PET-OMat-S calculations in UPET 0.3.1 are run one candidate at a time to find which of 13 films with (111) faces has a surface energy of 2.75 J/m², within 0.06 J/m².

From earlier calculations, the mean nearest-neighbour distance is known for every candidate:

```
candidate   crystal structure    film  mean nearest-neighbour distance (Å)
AuPd3(111)         Cu3Au type   6.8 Å                               2.8157
Ti(111)                   fcc   4.7 Å                               2.7158
Fe3Pt(111)         Cu3Au type   4.3 Å                               2.5428
Li2Se(111)       antifluorite  17.2 Å                               2.5787
AgSn2(111)           fluorite  11.8 Å                               2.9050
VPt3(111)          Cu3Au type  13.6 Å                               2.6926
Mg2Sn(111)       antifluorite  11.8 Å                               2.8943
Cu3Pt(111)         Cu3Au type   6.4 Å                               2.5916
Fe3Pd(111)         Cu3Au type   6.5 Å                               2.5563
Mg2Ge(111)       antifluorite  11.0 Å                               2.7414
MnPt3(111)         Cu3Au type   9.1 Å                               2.7344
Zr3Cd(111)         Cu3Au type   7.6 Å                               3.0836
Fe(111)                   bcc   8.1 Å                               2.3854
```

Guiding the choice here is a trend from earlier results for films with (111) faces, in which a larger mean nearest-neighbour distance mostly comes with a lower surface energy.

1. First, Fe3Pd(111) is calculated, giving 1.85 J/m².
2. Too low. Next comes Fe(111), whose mean nearest-neighbour distance is smaller at 2.3854 Å, and it gives 2.77 J/m².

This is within the tolerance of the target, so this crystal is the one sought.